## Selecting from crystals of two elements by band gap

Goal: among 11 crystals of two elements, find one with a band gap of 6.932 eV within 0.200 eV. Each candidate is calculated in turn with PBE+D3(BJ) using SIESTA 5.4.2.

Listed below is the formation energy for each candidate, taken from earlier calculations.

| candidate | formation energy (eV/atom) |
|---|---|
| LiBr (rock salt) | −1.83 |
| Sb2Se3 (Pnma) | −0.28 |
| Na2Te3 (Cmce) | −0.57 |
| InSe (C2/m) | −0.52 |
| CaF2 (Pmc2_1) | −4.07 |
| Li3As (P6/mmm) | −0.56 |
| AgBr (rock salt) | −0.51 |
| CaF2 (rutile) | −4.19 |
| ZnS (P3m1) | −0.87 |
| Li2O (antifluorite) | −2.02 |
| SnS2 (P6_3mc) | −0.59 |

Among crystals of two elements, earlier results show that a higher formation energy mostly goes with a smaller band gap, and the choice follows this. The first candidate is Sb2Se3, and its band gap comes out as 0.802 eV. Below target, so the search moves to a lower formation energy: CaF2 (rutile) at −4.19 eV/atom gives 6.802 eV. This is the crystal that was looked for. It meets 6.932 eV, and the search needed two runs.